The task is to identify, among 8 crystals of space group R3m, one with a minimum optical phonon frequency of 31.13 cm⁻¹ within 1.00 cm⁻¹. Calculations with GFN1-xTB in tblite are carried out for one candidate at a time. The bulk modulus of each candidate is known from earlier calculations and is listed below.

| candidate | bulk modulus (GPa) |
|---|---|
| Si5Sn3 | 66.0 |
| AlGa2In2P5 | 70.3 |
| Al4SbAsP2 | 69.4 |
| GaInP2 | 70.7 |
| Ga7As5P2 | 59.6 |
| B4SbAs2P | 149.8 |
| Al2Ga5As6P | 54.2 |
| Al7AsP6 | 68.8 |

The choice among the candidates draws on earlier results for crystals of space group R3m, in which those with a higher bulk modulus mostly also have a higher minimum optical phonon frequency.

1. The first candidate is Al7AsP6, whose minimum optical phonon frequency comes out as 43.64 cm⁻¹.
2. Because the result is too high, a candidate with a lower bulk modulus followed, namely Al2Ga5As6P with 54.2 GPa. The calculated value is 28.99 cm⁻¹.
3. From a linear estimate through the last two points, a bulk modulus of about 56.3 GPa is expected to meet the target. Ga7As5P2, with 59.6 GPa, lies closest, and it gave 30.94 cm⁻¹.

This crystal meets the requirement, and the search is accordingly closed.